Task: find the pressure at which the density of Nb2Si3C5 (R3m) reaches 4.758 g/cm³, within 0.006 g/cm³. Calculations use LDA in SIESTA. Runs are possible at 0, 2, 4 and 6 GPa only.

First run, at 0 GPa: 4.717 g/cm³.
It is known that pressure raises the density. The value is too low, so 2 GPa is the next setting. It gives 4.761 g/cm³.
This falls within the tolerance, and the search is done.
By interpolation, the setting for exactly 4.758 g/cm³ is about 1.86 GPa.